Crystals that contain calcium: selection by electronic permittivity

Using PBEsol in the unnamed code, the electronic permittivity is calculated for candidates from a set of 11 crystals that contain calcium, one after another, until one reaches 4.0 within 0.1.

The table below lists the band gap of each candidate, taken from earlier calculations.

```
candidate                  band gap (eV)
Sr2CaMgF8 (I4/mmm)                  6.27
CaTiO3 (cubic perovskite)           1.89
CaMgGaAgSe4 (I-4)                   1.34
Ca2LiMg2B3N6 (Fmmm)                 1.97
Ba2CaTeO6 (Fm-3m)                   3.39
CaTi2SnO6 (P4mm)                    1.09
Ca2MgTe3 (Cc)                       2.75
SrCa2As2 (P-3m1)                    1.44
Ca5SeS4 (C2/m)                      2.02
CaTi2PbO6 (Pmm2)                    2.37
Ba2SrCaNb2O9 (P-3m1)                3.01
```

The choice is guided by earlier results for crystals that contain calcium, in which a larger band gap was mostly accompanied by a lower electronic permittivity.

1. The first candidate is Ca2LiMg2B3N6, whose electronic permittivity comes out as 4.7.
2. The result lies above the target, so the search turns to Ca2MgTe3, whose band gap of 2.75 eV is larger. Its calculated value is 4.7.
3. Because the last result is too high, the search moves to a crystal with a larger band gap, namely Ba2CaTeO6 (3.39 eV). The result is 4.0.

This is close enough to the target of 4.0, and the search among the crystals ends here.